Tuning the density of ZrWC (P3m1) by biaxial strain in the (11-20) plane

Find the biaxial strain in the (11-20) plane at which ZrWC (P3m1) has a density of 11.311 g/cm³, within 0.020 g/cm³. The runs use PBE in GPAW. Runs are possible only at -2.25, -1.5, -0.75 and 0 %.

The first run, at 0 %, gives 11.000 g/cm³. So far the result is too low, and stretching a crystal usually lowers its density. This points to -1.5 %, which gives 11.210 g/cm³.

The last two runs, joined by a straight line, meet the target at about -2.22 %. At -2.25 %, the nearest setting, the result is 11.316 g/cm³. This matches 11.311 g/cm³ within the tolerance, which ends the search.

The complete sequence of runs is given in the table that follows.

```json
[
  {"strain (%)": 0, "density (g/cm³)": 11.000},
  {"strain (%)": -1.5, "density (g/cm³)": 11.210},
  {"strain (%)": -2.25, "density (g/cm³)": 11.316}
]
```